## Hf5C2N3 (C2/m): finding the right biaxial strain in the (001) plane for a target mean nearest-neighbour distance

What biaxial strain in the (001) plane puts the mean nearest-neighbour distance of Hf5C2N3 (C2/m) at 2.1952 Å? Within 0.0030 Å is good enough. We try settings one by one with MACE-MPA-0 in MACE 0.3.16. The choices are -4.5, -3, -1.5 and 0 %. Those are the only settings we can run.

Start with 0 %. It comes out at 2.2634 Å.
Right now we are too high. Here is the physics: stretching a crystal usually moves its atoms apart. That points to -1.5 %. The result is 2.2459 Å.
A linear estimate from the last two runs says about -5.8 %. Closest available is -4.5 %. It gives 2.1970 Å.
That is inside the tolerance. We end the search after three runs.